Determination of the share of La replaced by Bi at which LaInO3 (Pnma) attains a specified lattice parameter c

Calculations with SevenNet-0 in SevenNet are carried out at several values of the share of La replaced by Bi until the lattice parameter c of LaInO3 (Pnma) lies within 0.005 Å of 5.752 Å. Calculations are available at the following settings only: 0, 25, 50, 75 and 100 %.

A first run at 100 % gives 5.685 Å. The search began at the end of the range. That first value was too low. So the remaining settings all lie on one side. Next comes 50 %, which gives 5.730 Å. From the last two runs, a linear estimate puts the target at about 26 %. At 25 %, the nearest setting to this, the result is 5.755 Å. That result lies within the tolerance, and the search is complete.